The target was a strain normal to the plane of −0.822 % for TiSiC2 (R3m), with a tolerance of 0.080 %, and the setting to find was the biaxial strain in the (0001) plane. All runs used PBEsol in GPAW 26.7.0. The calculations could only be run at -1.5, -0.75, +0.75 and +1.5 %.

The first run, at −0.75 %, gave 0.413 %. The result so far was too high, and a crystal that is stretched in a plane usually gets thinner across it. That pointed to +1.5 % as the next setting, which gave −0.838 %. That was within the tolerance of the target, so the search stopped there. An interpolation between the calculated points gave about +1.471 % for exactly −0.822 %.